Finding the biaxial strain in the (0001) plane that gives LiAlO2 (R-3m) the wanted density

The question was at which biaxial strain in the (0001) plane the density of LiAlO2 (R-3m) comes to 3.402 g/cm³, within 0.007 g/cm³. I answered it by calculations with PBE+D4 in CP2K. Only the settings -0.75, 0, +0.75 and +1.5 % can be run, and no values in between.

A first run at -0.75 % gave a value of 3.449 g/cm³. With the result too high, I relied on the fact that stretching a crystal usually lowers its density. That points towards 0 %, which gave 3.403 g/cm³. With this result the target is met within the tolerance, after two runs.